Among 12 crystals of two elements, we seek one with a formation energy of -2.5537 eV/atom ± 0.1000 eV/atom, computing candidates in turn with RPBE using SIESTA 5.4.2. From earlier calculations, the candidates have the following mean nearest-neighbour distances:

| candidate | mean nearest-neighbour distance (Å) |
|---|---|
| Sr3In (Fm-3m) | 3.791 |
| HfO2 (P4_2/mnm) | 2.112 |
| InS (rock salt) | 2.897 |
| Mg2Cd (Cmcm) | 3.091 |
| SnSb7 (R-3) | 3.029 |
| TiC (rock salt) | 2.181 |
| NiSi (Pmmn) | 2.372 |
| Nb2O5 (I4/mmm) | 1.929 |
| HfP (P6_3/mmc) | 2.608 |
| KBa3 (P6_3/mmc) | 4.380 |
| MgO (Pm-3n) | 2.026 |
| Ta2O5 (Cmmm) | 1.954 |

Earlier results for crystals of two elements show that a larger mean nearest-neighbour distance mostly goes with a higher formation energy, which guides the choice. For HfP, the first candidate, the formation energy is -1.2907 eV/atom. Since the value lies above the target, we turn to Nb2O5, whose mean nearest-neighbour distance is smaller at 1.929 Å. It gives -2.4867 eV/atom. This crystal fulfils the requirement, and the search is complete after two runs.